At which biaxial strain in the (001) plane does the minimum direct gap of Ga4As3P (Cm) reach 1.226 eV, within 0.004 eV? Calculations with r2SCAN+D3(BJ) in GPAW are used to answer this question. Within this study, a crystal can be computed at -3, -2, -1 and 0 % only.

Starting at 0 % gives a value of 1.238 eV. Since the first run already used an extreme setting and its result came out too high, there was no choice about the direction of the next step. That step was -1 %, with a result of 1.224 eV. The result falls within the tolerance, which concludes the search. Between the runs, the value should pass through exactly 1.226 eV at approximately -0.86 %.